## Locating a target band gap among crystals that contain silicon

Which of 10 crystals that contain silicon has a band gap of 4.21 eV, within 0.10 eV, was determined by calculating the band gap of the candidates one by one with LDA in VASP 6.6.1. The atomic positions and cell parameters had been optimized with r2SCAN before these calculations were performed.

The following table gives the known mean atomic mass for each candidate.

| candidate | mean atomic mass (u) |
|---|---|
| Zn3SiGe2C3S3 (P31c) | 41.81 |
| SiGe5 (I-4m2) | 65.21 |
| Si3N4 (P6_3/m) | 20.04 |
| ZrTiPd2Si4 (Pm) | 58.03 |
| Cd2SiSnP4 (I-4) | 61.94 |
| Sr3Si2P4 (C2/c) | 49.21 |
| Si2SnO6 (C222) | 30.10 |
| SrScSi4 (I-4m2) | 40.82 |
| SiSn (Cm) | 73.40 |
| Si5Sn3 (Cmm2) | 62.07 |

For crystals that contain silicon, earlier results indicate that the band gap is mostly smaller when the mean atomic mass is higher. This relation was applied in selecting the candidates. The first candidate was SiGe5, for which a band gap of 0.28 eV was obtained. As the value was too low, Si3N4 was taken next because of its lower mean atomic mass of 20.04 u. A value of 4.16 eV was obtained. A value of 4.16 eV was found for Si3N4, which meets the target. The search thus required two runs.